Looking through films that contain lithium for the target electron affinity

We search 11 films that contain lithium for one with an electron affinity of 1.788 eV, give or take 0.100 eV, running PBE in Quantum ESPRESSO for one candidate at a time.

The table lists the band gap of every candidate, taken from earlier calculations.

```
candidate        crystal structure                     film  band gap (eV)
Li2Zn3InN3(110)                  –  10 Å, In at the surface          0.874
LiTaO3(0001)                   R-3                   19.3 Å          4.535
Li3Bi(0001)               P6_3/mmc                    8.5 Å          0.926
LiYNCl(11-20)                  R3m                    7.0 Å          1.893
LiBO2(110)                   I-42d                    6.0 Å          5.354
LiAg3Cl4(100)                 C2/m                   12.8 Å          1.766
LiSi2N3(110)                Cmc2_1                   13.8 Å          3.708
LiBC5(010)                    Amm2                    7.6 Å          0.633
CsLiTeO4(100)                  I-4                   15.1 Å          2.651
Li2CrO3(001)                  C2/c                    7.0 Å          0.336
LiCuHBr(11-20)                 R3m                    5.6 Å          2.371
```

Within films that contain lithium, earlier results show that a larger band gap mostly means a smaller electron affinity. The search relies on this rule for these crystals only. We begin the search at LiCuHBr(11-20), which yields 2.766 eV. Above target, so a larger band gap is next: LiSi2N3(110) (3.708 eV) gives 1.829 eV. This crystal fits 1.788 eV, so the search closes after two runs.